The aim is to find, among 11 films with (100) faces, one with an electron affinity of 3.390 eV, to within 0.050 eV. The electron affinity is calculated with BLYP in SIESTA, one candidate at a time. All structures were relaxed with PBE before these calculations. For each candidate, the band gap from earlier calculations is as follows.

```
candidate        crystal structure                     film  band gap (eV)
Ga3SbAs2(100)                I-4m2                    6.3 Å           0.26
Si5Ge(100)                   I-4m2          7.8 Å, H-capped           1.41
AlGa2InO6(100)                   –  12 Å, In at the surface           2.32
AlGaO3(100)                      –  12 Å, Al at the surface           3.00
ScAlGa2O6(100)                   –  12 Å, Sc at the surface           3.36
Ga5Sb2As2P(100)               Imm2                    6.3 Å           0.45
As2Te3(100)                   C2/m                   20.9 Å           0.57
Al2O3(100)                    C2/m                   11.6 Å           4.50
TiSiO4(100)                   Cmmm                    9.4 Å           0.62
Sc2GeTe3Se(100)               Imm2                    8.7 Å           0.52
ScSnSe2I(100)                I-4m2                    9.0 Å           1.36
```

The choice is guided by earlier results for films with (100) faces: where the band gap is larger, the electron affinity is mostly smaller. Candidate one is Si5Ge(100): 3.085 eV. Below target. Next is TiSiO4(100), whose band gap is smaller, at 0.62 eV. It returns 6.567 eV. The straight line through the two latest results meets the target at a band gap near 1.34 eV. The next candidate, ScSnSe2I(100) (1.36 eV), returns 3.953 eV. Search closed without a match. On the results so far and the rule guiding the search, the wanted crystal should have a band gap between 1.36 eV and 1.41 eV, but none of the untried candidates falls within that range. The nearest result was that of Si5Ge(100), at 3.085 eV.